Using pressure to steer AlCo (CsCl type) toward a chosen lattice parameter a

This search concerns AlCo (CsCl type): which pressure gives a lattice parameter a of 2.8352 Å, within 0.0050 Å? Each run is a PET-OMat-S calculation in UPET. The settings available for the runs are 0, 5, 10 and 15 GPa, and no others.

We start at 0 GPa and get 2.8512 Å. The current value is too high. From physics, pressure usually shortens the lattice parameters. That points us to 5 GPa, and the run gives 2.8259 Å. The search stops here. The results for 0 GPa and 5 GPa, adjacent settings, enclose the target of 2.8352 Å, but neither is close enough. We record 5 GPa, with 2.8259 Å, as the closest, and estimate by linear interpolation that the target would be reached at about 3.2 GPa.